**Selecting from crystals that contain tin by band gap**

From a set of 9 crystals that contain tin, a crystal with a band gap of 0.6 eV, within 0.1 eV, is to be found. For this, HSEsol calculations in VASP 6.6.1 are carried out on one candidate after another. All calculations used structures that had previously been relaxed with PBEsol. The table below gives the known mean atomic mass of every candidate.

| candidate | structure | mean atomic mass (u) |
|---|---|---|
| HfTiSn2O8 | I-42m | 49.3 |
| BaSn2PbO6 | P4/mmm | 67.8 |
| CdCu2SnTe4 | I-42m | 108.6 |
| Sr2ZrSnO6 | P4/mmm | 48.1 |
| MgCd3Sn2O6 | P3m1 | 57.9 |
| Cu2ZnSnSe4 | I-42m | 78.4 |
| NaSnSb | P4/nmm | 87.8 |
| Si3GeSn2 | I-4m2 | 65.7 |
| CdCu4HgSn2Te8 | Amm2 | 114.1 |

The choice of the next candidate is guided by earlier results for crystals that contain tin, in which a higher mean atomic mass is mostly accompanied by a smaller band gap.

Beginning with BaSn2PbO6, the calculation yields a band gap of 2.7 eV. To bring the result down, a candidate with a higher mean atomic mass is needed. The next calculation is for NaSnSb, with a mean atomic mass of 87.8 u, and gives 0.0 eV. A linear estimate through the last two points indicates a mean atomic mass of about 83.4 u for the target. The remaining candidate nearest to this is Cu2ZnSnSe4, at 78.4 u, which gives 0.5 eV. The target is met by Cu2ZnSnSe4, with 0.5 eV, after three runs.